The question is at which strain along [100] under uniaxial stress the mean nearest-neighbour distance of ZnNi (P4/mmm) reaches 2.5159 Å, within 0.0004 Å. Calculations with PET-OMat-S in UPET answer it. Runs are possible only at the following settings: -3, -1.5, 0, +1.5 and +3 %.

A first run at +3 % gives 2.5139 Å.

The first run used a setting at one end of the range. Its result was too low. Only settings on one side now remain. The next run uses +1.5 %. It gives 2.5160 Å. This lies within the tolerance. The search ends after two runs.